### Searching crystals that contain oxygen for a crystal of given longitudinal speed of sound

I looked for a crystal among 12 crystals that contain oxygen whose longitudinal speed of sound is 8.291 km/s to within 0.200 km/s, computing one at a time with r2SCAN in VASP.

Candidates and their known mean atomic mass:

| candidate | structure | mean atomic mass (u) |
|---|---|---|
| SO3 | R-3c | 20.01 |
| V2Cd2O7 | C2/m | 39.88 |
| Ti2SnPbO6 | I4mm | 51.76 |
| SrTiO3 | cubic perovskite | 36.70 |
| SnO2 | Pbcn | 50.24 |
| WO3 | P4/nmm | 57.96 |
| KLaSn2O6 | P4/mmm | 51.14 |
| TiAl2O5 | Cmcm | 22.73 |
| PbO | rock salt | 111.60 |
| GaWBiO6 | P312 | 62.06 |
| CuO | wurtzite | 39.77 |
| GeSnO4 | P-42_1m | 42.56 |

Going by past results for crystals that contain oxygen, those with a higher mean atomic mass mostly show a lower longitudinal speed of sound, and the candidate is chosen accordingly.

First up: V2Cd2O7, giving 5.395 km/s.

As the value fell short of the target, SO3, whose mean atomic mass is lower at 20.01 u, was calculated next and gave 10.865 km/s.

Joining the last two results by a straight line, the target falls at a mean atomic mass of about 29.36 u. Next is TiAl2O5, at 22.73 u: 9.643 km/s.

Too high. A higher mean atomic mass should help, so SrTiO3 (36.70 u) comes next and yields 8.304 km/s.

It matches 8.291 km/s, which ends the search after four runs.